### Lattice parameter c of Ge (P6_3/mmc) versus share of Ge replaced by C: search for a target value

Runs with PBEsol in GPAW 26.7.0 determine at which share of Ge replaced by C the lattice parameter c of Ge (P6_3/mmc) comes to 6.629 Å, within 0.100 Å. Calculations are available only at 0, 25, 62.5, 87.5 and 100 %.

We start at 62.5 % and obtain 5.057 Å. Too low, and the direction is not yet known. A probe at 0 % gives 6.607 Å. The result meets the target of 6.629 Å within tolerance, so the search stops here, after two runs.